The electron affinity of SiGeN2O (P2_1) as a function of thickness of a film with (100) faces

At which thickness of a film with (100) faces does the electron affinity of SiGeN2O (P2_1) come to 3.479 eV, within 0.020 eV? We answer this with HSE06@PBE calculations in GPAW. The crystal structures had been relaxed with LDA before these calculations. Calculations are available only at 4.8, 9.5, 14.3 and 19.1 Å.

The first run, at 9.5 Å, gives 3.120 eV. This is below the target, and a single run does not show which way to move, so a second run is made at 14.3 Å. It gives 3.018 eV. The direction of the last step was wrong. The run at 4.8 Å, on the opposite side, yields 3.465 eV. With this, the search for 3.479 eV is complete after three runs.